Finding the strain along [001] under uniaxial stress at which BiClO (P4/nmm) reaches a target minimum direct gap

Task: find the strain along [001] under uniaxial stress that gave BiClO (P4/nmm) a minimum direct gap of 3.060 eV, to within 0.010 eV. The calculations were done with PBE+D3(BJ) in VASP. The available settings were -2, -1, 0, +1 and +2 %, and no calculations were made between or beyond them.

The first run, at -2 %, gave 2.814 eV. With the first run at the end of the available range and its result too low, every remaining candidate lay on one side. We took -1 % next and obtained 2.884 eV. The last step went the right way but not far enough, so the next run was made further on, at 0 %. It gave 2.950 eV. A straight line through the last two runs reached the target at about +1.7 %. The nearest available setting was +2 %, which gave 3.063 eV. The result was close enough to 3.060 eV, within the tolerance, and the search stopped here.